Using VASP and PBEsol, a series of runs was performed on Ga2In3As5 (R3m) to locate the biaxial strain in the (11-20) plane at which its density equals 5.448 g/cm³ within 0.010 g/cm³. Only the following settings can be computed: -0.8, 0, +0.8 and +1.6 %.

At 0 %, the initial calculation yields 5.479 g/cm³.
So far the value is too high. It is known that stretching a crystal usually lowers its density. The search therefore continues with +0.8 %, and the result is 5.422 g/cm³.
Between the adjacent settings 0 % and +0.8 %, the results bracket the target of 5.448 g/cm³, yet both lie outside the tolerance. The best available choice is therefore +0.8 %, which gives 5.422 g/cm³. By linear interpolation, the target corresponds to about +0.44 %.